For TaW2 (P-3m1), the aim is a mean nearest-neighbour distance of 2.716 Å, within 0.004 Å, and the quantity to be varied is the thickness of a film with (10-10) faces. The calculations were carried out at the EAM level in LAMMPS. Calculations are, however, available only at 3.9, 7.9, 11.8 and 15.8 Å, so the answer must be drawn from these settings alone.

Starting at 15.8 Å, one obtains 2.733 Å. 11.8 Å is taken next, because the first run, made at the outermost setting, returned a value that was too high and so left only one direction open. The value at 11.8 Å is 2.724 Å. Since the previous step fell short, the setting is advanced to 7.9 Å, where the result is 2.713 Å. The result lies within the tolerance, so no further runs are needed.

The calculations just described are summarised, run by run and in the order performed, in the following table.

```
thickness (Å),mean nearest-neighbour distance (Å)
15.8,2.733
11.8,2.724
7.9,2.713
```